The search concerned 10 crystals that contain zinc. An elastic constant C33 of 59.67 GPa, with a tolerance of 2.00 GPa, was to be found, and the candidates were calculated one at a time at the PET-OMAD-S level with UPET 0.3.1. The candidates are listed below together with their mean nearest-neighbour distance, taken from earlier calculations.

```
candidate    structure  mean nearest-neighbour distance (Å)
ZnIn4P4S           R3m                               2.4743
Mg2Zn2CdSe5      I-4m2                               2.5060
Zn3HgTe4          P3m1                               2.6547
ZnSe          wurtzite                               2.4393
TiZnCu2S4        I-42m                               2.2737
ZnGeN2            R-3m                               2.0770
ZnCdTe2          P-4m2                               2.6871
ZnCdSe2            R3m                               2.4898
MgZn4Te5           R3m                               2.6417
SrZn2AsP          P4mm                               2.5573
```

Among crystals that contain zinc, a larger mean nearest-neighbour distance has mostly been found together with a lower elastic constant C33 in earlier results. The choice of the next candidate is guided by this.

MgZn4Te5 was calculated first, yielding an elastic constant C33 of 83.12 GPa. The value exceeds the target. Accordingly, ZnCdTe2, whose mean nearest-neighbour distance is larger at 2.6871 Å, was calculated next and yielded 59.38 GPa. This crystal is therefore the one that was sought, and the search is ended.